The question here is at which strain along [1-100] under uniaxial stress the mean nearest-neighbour distance of InSb (wurtzite) reaches 2.827 Å, within 0.001 Å. We answer it with PBEsol calculations in VASP 6.6.1. Keep in mind that runs are possible only at -1.5, -0.75, 0, +0.75 and +1.5 %, and at no other setting.

At 0 %, our first calculation comes out at 2.822 Å.

The value so far is too low. We know that stretching a crystal usually moves its atoms apart, so the next setting should be on the side this points to. That is +1.5 %, and it gives 2.826 Å.

That falls within the tolerance, so we are done.